Which strain along [001] under uniaxial stress gives Al3Sb2As (Cmcm) a density of 5.074 g/cm³, to within 0.004 g/cm³? We find out by calculating with PET-MAD-S 1.6 in UPET. The settings we can actually compute are -2.4, -1.2, 0, +1.2 and +2.4 %, and that is the full list.

At 0 %, our first calculation gives 5.092 g/cm³. Right now we are too high. Here the physics helps: stretching a crystal usually lowers its density. That points us to +2.4 %, which gives 5.050 g/cm³.

A straight line through our last two results says about +1.0 %. We pick +1.2 %, the setting nearest to it, and get 5.072 g/cm³. Close enough: the result sits within the tolerance, so the search ends here.